This section asks which thickness of a film with (110) faces gives Li4GaNi5 (P4/m) a mean nearest-neighbour distance of 2.4453 Å, within 0.0005 Å, and answers it with PBE calculations in the unnamed plane-wave code. Calculations can be done at 4.4, 8.8, 13.2 and 17.5 Å and at no other setting.

The first run, at 17.5 Å, gives 2.4510 Å. A value that is too high at the outermost setting leaves a single direction open. The search therefore continues with 13.2 Å and obtains 2.4450 Å. This agrees with 2.4453 Å to within the tolerance, and the search is complete.